Na3As (Fm-3m): the strain along [110] under uniaxial stress that gives a chosen volume per atom

Calculations with PBEsol in VASP 6.6.1 are used to find the strain along [110] under uniaxial stress that brings the volume per atom of Na3As (Fm-3m) to 22.076 Å³, within 0.006 Å³. Calculations can be done at -1.5, -1, -0.5 and 0 % and at no other setting.

At 0 %, the first run gives 22.116 Å³.

It is known that stretching a crystal usually gives it more volume. With the current value too high, the search continues at -1 %, which yields 22.035 Å³.

A straight line through the last two runs reaches the target at about -0.49 %. The nearest setting available is -0.5 %, which gives 22.076 Å³.

This agrees with 22.076 Å³ to within the tolerance, and the search is complete.